The mean nearest-neighbour distance across crystals of space group P4mm that contain sulfur: finding a match

Here the question is which crystal among 12 crystals of space group P4mm that contain sulfur reaches a mean nearest-neighbour distance of 2.7054 Å, within 0.0300 Å. We calculate the mean nearest-neighbour distance candidate by candidate with PET-MAD-S 1.6 in UPET 0.3.1.

For each candidate we already know the mean atomic mass, as listed below.

```
candidate    mean atomic mass (u)
BaPd2CS                      78.8
Mg3Pb3Se4S2                  89.5
Pb4TeSe2S                   143.3
Li2Mg2CS                     17.8
Ta4SeS                      139.1
Zn3Pb3Se4S2                  99.8
Mg2Ag2CS                     51.4
Cd3Pb3Se4S2                 111.6
Cs2Na2TeS                    78.6
BaSrCu2S2F2                  56.8
Na2Ag2TeS                    70.2
Na2Mg2CS                     23.1
```

Earlier results for crystals of space group P4mm that contain sulfur show that those with a higher mean atomic mass mostly have a larger mean nearest-neighbour distance, and we use this to guide the choice of candidates.

The calculation for BaSrCu2S2F2, our first candidate, yields 2.4500 Å. The result lies below the target. Following the rule of thumb, we pick a crystal whose mean atomic mass is higher, namely Mg3Pb3Se4S2 (89.5 u), and obtain 2.7150 Å. This crystal is therefore the one we were looking for, and the search ends here.